Search over biaxial strain in the (11-20) plane for a set volume per atom in ZnGeO3 (R-3)

This brief seeks the biaxial strain in the (11-20) plane that brings the volume per atom of ZnGeO3 (R-3) to 10.532 Å³ within 0.030 Å³, using PET-OMat-S in UPET. Only the following settings can be calculated: -1.5, 0, +1.5 and +3 %.

The first run, at -1.5 %, gives 10.140 Å³.

Current value: too low. As stretching a crystal usually gives it more volume, the search turns to +1.5 %, which returns 10.543 Å³.

That meets the target of 10.532 Å³ within the tolerance, and the search stops after two runs.